# Identifying which of the crystals with the rock-salt structure meets a set transverse speed of sound

This search looked for a crystal among 11 crystals with the rock-salt structure whose transverse speed of sound was 2.17 km/s to within 0.20 km/s. Each candidate was calculated separately with MS2 in VASP. The following values of volume per atom, one per candidate, came from earlier calculations.

| candidate | volume per atom (Å³) |
|---|---|
| TaN | 10.54 |
| SnSb | 27.99 |
| ScN | 11.38 |
| PbSe | 28.89 |
| PbS | 26.03 |
| HfN | 11.36 |
| HfC | 12.27 |
| TiN | 9.49 |
| TaC | 11.00 |
| InN | 12.49 |
| GaN | 9.30 |

For crystals with the rock-salt structure, earlier results indicated that transverse speed of sound mostly fell as volume per atom rose, with a larger volume per atom giving a lower transverse speed of sound. Candidates were chosen accordingly.

HfN was calculated first and gave 3.43 km/s. Since the last result exceeded the target, InN was tried next, as its volume per atom of 12.49 Å³ was larger. It gave 3.39 km/s. To bring the value down toward the target, PbS was taken next for its larger volume per atom of 26.03 Å³. The result was 2.08 km/s. This crystal was within the tolerance of the target, and the search ended after three runs.